One at a time, 15 crystals that contain germanium are examined with PBEsol in GPAW to find a crystal whose density comes to 7.68 g/cm³, within 0.40 g/cm³. As a guide, the following table gives the mean atomic mass of each crystal, already known.

```
candidate,structure,mean atomic mass (u)
TiGeO4,P6_3mc,30.75
Si3GeO8,R3m,23.74
SrAl3Ge3Pb2H3,R3,66.99
Tl2CdGeTe4,I-42m,138.03
SiGe4Sn3,Cm,84.34
Ge2SnTe3,Cm,107.80
SiGe3Sn4,P3m1,90.10
Ge3Pb,R3m,106.27
PtGe2,I4/mmm,113.45
ZrTaGe2,Pmm2,104.36
Si3Ge4Pb,P-4m2,72.75
Ge3SnTe4,Pm-3m,105.88
CuGe2,I4/mmm,69.60
TiPdGe,half-Heusler,75.64
Hf3Fe3Ge2Pb,P-62m,117.27
```

Among crystals that contain germanium, previous calculations indicate that a higher mean atomic mass usually goes with a higher density. This trend informs which candidate to examine next. For CuGe2, the first crystal examined, the result is 7.23 g/cm³. With the value below the target, TiPdGe is chosen for its higher mean atomic mass of 75.64 u. Its result is 7.39 g/cm³. At 7.39 g/cm³, the value for TiPdGe satisfies the requirement, after two runs in all.